A worked example: setting the Young's modulus of RbI (rock salt) through the share of I replaced by F

Our question concerns RbI (rock salt): for which share of I replaced by F is its Young's modulus equal to 15.73 GPa, within a tolerance of 0.70 GPa? We answer it by calculation, using VASP with PBEsol. The calculations can be carried out only at the following settings: 0, 25, 75 and 100 %.

To begin with, we try 75 %, and the result is 22.63 GPa.

The result exceeds the target. With only one point, the right direction is unknown, so a second calculation follows at 0 %. It gives 13.61 GPa.

The last two runs define a straight line, which crosses the target at approximately 18 %. At the nearest available setting, 25 %, we obtain 15.37 GPa.

The result meets the target of 15.73 GPa within the tolerance, and no further runs are needed.